The aim is to locate the strain along [100] under uniaxial stress for which Nb2AsP (Cm) has a volume per atom of 16.892 Å³, accurate to 0.010 Å³, and VASP calculations at the PBE level serve this purpose. It should be kept in mind that the available settings are limited to -1.6, -0.8, 0, +0.8 and +1.6 %.

The search begins at 0 %, where the result is 16.824 Å³. The result so far was too low, and since stretching a crystal usually gives it more volume, the next run used +1.6 %, which gave 16.951 Å³. A straight line through the last two runs reaches the target at about +0.86 %, and the nearest available setting, +0.8 %, gives 16.887 Å³. Since this meets the target of 16.892 Å³ within the tolerance, the search ended here, having required three runs in all.